Screening crystals that contain tungsten for a target mean nearest-neighbour distance

To find which of 12 crystals that contain tungsten has a mean nearest-neighbour distance of 2.39 Å within 0.04 Å, candidates are calculated one at a time with WC in GPAW 26.7.0. The candidates and their known mean atomic mass are as follows:

```
candidate          mean atomic mass (u)
WS2 (Fd-3m)                        82.7
TaNbW2 (Pmmm)                     160.4
WO3 (P4/nmm)                       58.0
HfW3C2 (P6_3/mmc)                 125.7
Cu5W (P6_322)                      83.6
Ru3W (P6_3/mmc)                   121.8
W3MoO12 (I4mm)                     52.5
TiTaWMo (Cmm2)                    127.2
TaWMo2P4 (P-6m2)                   85.1
TaWMo2As4 (P-6m2)                 107.0
Ca2CoWO6 (Fm-3m)                   41.9
WO3 (ReO3 type)                    58.0
```

For crystals that contain tungsten, earlier results suggest that the mean nearest-neighbour distance is mostly larger where the mean atomic mass is higher. The choice of candidates follows this trend.

First, Ca2CoWO6 is calculated. Its mean nearest-neighbour distance is 2.08 Å.

That is too low, so a crystal with a higher mean atomic mass comes next: WS2, whose mean atomic mass is 82.7 u. It gives 2.42 Å.

That matches the target of 2.39 Å, and the search stops with this crystal.